The question is which biaxial strain in the (001) plane gives Zr2Ir (I4/mcm) a mean nearest-neighbour distance of 2.7854 Å, allowing a deviation of 0.0010 Å. I answer it with VASP 6.6.1, at the PBEsol level. Only the settings -0.5, 0, +0.5 and +1 % are open to calculation.

At +1 % the result is 2.8011 Å. With the value too high at this point, I use the fact that stretching a crystal usually moves its atoms apart. Accordingly I run +0.5 % next, which gives 2.7935 Å.

Drawing a straight line through the two latest results, I expect the target at roughly -0.03 %. The nearest setting I can use is 0 %. It gives 2.7861 Å. This result lies close enough to 2.7854 Å, and the search ends after three runs.